## Finding a target transverse speed of sound among crystals of space group C2

Among 13 crystals of space group C2, we looked for one with a transverse speed of sound of 2.42 km/s, within 0.09 km/s. The transverse speed of sound was calculated with PBEsol in GPAW, candidate by candidate.

The volume per atom of every candidate was already known from earlier calculations. Here they are.

<table>
<tr><th>candidate</th><th>volume per atom (Å³)</th></tr>
<tr><td>Zn2Si2As3P</td><td>20.7</td></tr>
<tr><td>GeC3O8</td><td>8.8</td></tr>
<tr><td>TiGe2O6</td><td>15.2</td></tr>
<tr><td>Li2Ga2TeSe3</td><td>24.7</td></tr>
<tr><td>Si3SnO8</td><td>15.4</td></tr>
<tr><td>Mg2Ge2SbAs2P</td><td>25.4</td></tr>
<tr><td>Ga2Cu2TeS3</td><td>20.4</td></tr>
<tr><td>Al3GaOs2</td><td>13.9</td></tr>
<tr><td>Ga3In2As5</td><td>24.9</td></tr>
<tr><td>Cs2AlGaS4</td><td>30.2</td></tr>
<tr><td>Al3GaFe2</td><td>12.7</td></tr>
<tr><td>Ge2SnO6</td><td>14.7</td></tr>
<tr><td>V2ZnCdO7</td><td>12.9</td></tr>
</table>

Earlier results for crystals of space group C2 showed a pattern. Those with a larger volume per atom mostly had a lower transverse speed of sound. This guided the choice.

1. First came Ga2Cu2TeS3. Its transverse speed of sound was 2.57 km/s.
2. That was too high. So a crystal with a larger volume per atom came next: Zn2Si2As3P, with 20.7 Å³. It gave 3.24 km/s.
3. Against the rule of thumb, Zn2Si2As3P took us further from the target. Clearly volume per atom was not the only factor. The search continued. Since the value is above the target, the search moves to a crystal with a larger volume per atom, namely Mg2Ge2SbAs2P (25.4 Å³), which gives 2.40 km/s.

That result lay within the tolerance. This was the crystal looked for, found after three runs.